Target minimum direct gap for HfSnS4 (P-3m1): search over the biaxial strain in the (0001) plane

The question is at which biaxial strain in the (0001) plane the minimum direct gap of HfSnS4 (P-3m1) reaches 2.576 eV, within 0.005 eV. It is answered by HSE06@PBE calculations in GPAW 26.7.0. The calculations were done on structures that had previously been relaxed with PBE+D3(BJ). No settings other than -0.8, 0, +0.8 and +1.6 % are accessible for the runs.

First, 0 % is tried. This gives 2.516 eV.

The value is too low. Since the direction is not yet known, +0.8 % is tried next, and 2.551 eV is obtained.

About +1.37 % is obtained as a linear estimate from the last two runs. +1.6 % is the nearest setting available, and 2.578 eV is found there.

With this, the target of 2.576 eV is met within the tolerance, and the search is ended.